Among 11 crystals of space group Pmm2, which one has a mean nearest-neighbour distance of 1.998 Å, within 0.030 Å? We calculate the mean nearest-neighbour distance one candidate at a time with PET-OMat-S in UPET.

The table below gives the mean atomic mass, which we already have for each candidate.

```
candidate,mean atomic mass (u)
Cr3Ga2W3,105.87
Na2PC2N,19.16
CaMgAsCl,43.69
ScTiSb2O6,43.23
Mn2Co3Pt3,108.99
Ta3NbN4,86.47
Zn3Pt3Sb2,128.11
GaInSbAs,95.31
ZrTiV2N4,37.13
Nb3V3GeSn,77.86
Al3InAs2P2,50.94
```

Earlier results for crystals of space group Pmm2 show that a higher mean atomic mass mostly goes with a larger mean nearest-neighbour distance, and we use that to pick the next candidate.

Beginning with Na2PC2N, we get a mean nearest-neighbour distance of 1.808 Å.

The value is too low. The next choice is therefore ScTiSb2O6, which has a higher mean atomic mass of 43.23 u, and its result is 1.990 Å.

With that result, close to 1.998 Å, this crystal is the one the search was looking for.